### Finding the pressure that gives Na2MgC2O6 (R-3) the wanted minimum direct gap

For Na2MgC2O6 (R-3) I looked for the pressure that gives a minimum direct gap of 4.83 eV, accepting a deviation of up to 0.01 eV. The calculations were done with PBE in CP2K. I can run the calculation at 0, 2.5, 5 and 7.5 GPa and at no other setting.

At 0 GPa the result is 4.57 eV. I began at one end of the available settings. The value was too low, so the only settings left to try were on one side, and I continued with 5 GPa. It gave 4.75 eV. A straight line through the last two runs reaches the target at about 7.2 GPa. The nearest available setting is 7.5 GPa, which gives 4.83 eV. The result is within tolerance of the target, so no further runs are needed. Total: three runs.

All runs from the steps above appear below in chronological order.

| pressure (GPa) | minimum direct gap (eV) |
|---|---|
| 0 | 4.57 |
| 5 | 4.75 |
| 7.5 | 4.83 |